Aim of this experiment: find, among 16 crystals that contain scandium, one with an elastic constant C33 of 167 GPa (tolerance 10 GPa). Method: PET-OMAD-S in UPET 0.3.1, one candidate after the other. The following table gives, for each candidate, the formation energy as found in earlier calculations.

```
candidate,formation energy (eV/atom)
Sc3C2Cl (P-3m1),-1.072
Lu2ScZn9 (P-3m1),-0.200
ScInN2 (P4/mmm),-0.898
YSc2GaN4 (I4/mmm),-1.450
YSc2N3 (I4/mmm),-1.965
ScIn2N3 (P3m1),-0.580
YSc6N7 (R-3m),-2.046
Sc2AlInN4 (R-3m),-1.267
Y3Sc2InAs6 (P3m1),-1.219
Y2ScInN4 (R3m),-1.396
ScCu2 (I4/mmm),-0.253
ScAlN2 (P-4m2),-1.513
YSc3Al3N7 (R3m),-1.636
ScInN2 (I-42d),-0.867
Y2Sc2GaN5 (R3m),-1.557
Sc4InN5 (I4/m),-1.620
```

Among crystals that contain scandium, a higher formation energy mostly goes with a lower elastic constant C33, as earlier results show. We use this to choose which candidate to calculate.

For Sc4InN5, the first candidate, the elastic constant C33 is 362 GPa. That is too high, so a crystal with a higher formation energy is next: ScInN2 (I-42d), with a formation energy of -0.867 eV/atom. It gives 170 GPa. This crystal is therefore the one we were looking for, and the search ends after two runs.